The question was at which biaxial strain in the (0001) plane the in-plane stress of ZrHfTiTe6 (P3m1) reaches 1.208 GPa, to within 0.100 GPa. I've tried to answer it with PBE+D3(BJ) calculations in VASP 6.6.1. We can run at -1.5, -0.75, +0.75 and +1.5 %, but not at anything in between or beyond those.

Starting at -1.5 %, I obtained -1.399 GPa. Because more stretching needs more tensile stress, a value that is too low tells you which side of the range to search. I therefore went to -0.75 % and got -0.675 GPa. A straight line through the last two runs reaches the target at about +1.20 %. The nearest available setting is +1.5 %, which gave 1.246 GPa. That falls within the tolerance, so no further runs were needed.